Screening crystals with the rock-salt structure for a desired effective electron mass

The aim is to find, among 10 crystals with the rock-salt structure, one with an effective electron mass of 0.23 mₑ within 0.01 mₑ. Candidates are calculated one at a time with LDA in CP2K 2026.2.

The table below lists the minimum direct gap for each candidate, taken from earlier calculations.

```json
[
  {"candidate": "CaO", "minimum direct gap (eV)": 3.77},
  {"candidate": "CaS", "minimum direct gap (eV)": 2.99},
  {"candidate": "InF", "minimum direct gap (eV)": 0.51},
  {"candidate": "NaCl", "minimum direct gap (eV)": 4.99},
  {"candidate": "CaTe", "minimum direct gap (eV)": 2.47},
  {"candidate": "CsBr", "minimum direct gap (eV)": 4.37},
  {"candidate": "MgSe", "minimum direct gap (eV)": 2.35},
  {"candidate": "NaBr", "minimum direct gap (eV)": 4.06},
  {"candidate": "MgS", "minimum direct gap (eV)": 3.54},
  {"candidate": "CsCl", "minimum direct gap (eV)": 4.83}
]
```

The choice is guided by earlier results for crystals with the rock-salt structure: in these, a larger minimum direct gap mostly accompanies a larger effective electron mass.

The calculation for CaS, the first candidate, gives an effective electron mass of 0.37 mₑ. The result exceeds the target, so the search turns to a smaller minimum direct gap. With CaTe, whose minimum direct gap is 2.47 eV, the value is 0.30 mₑ. A linear estimate places the target at a minimum direct gap of about 1.95 eV. Among the remaining candidates, MgSe is nearest with 2.35 eV, and its result is 0.27 mₑ. This is too high, so a crystal with a smaller minimum direct gap is taken next: InF, whose minimum direct gap is 0.51 eV. It gives 0.11 mₑ. Status: no match. Wanted minimum direct gap: between 0.51 eV and 2.35 eV, as inferred from the results so far and the search rule. Untried candidates in that range: none. Closest result: MgSe, 0.27 mₑ.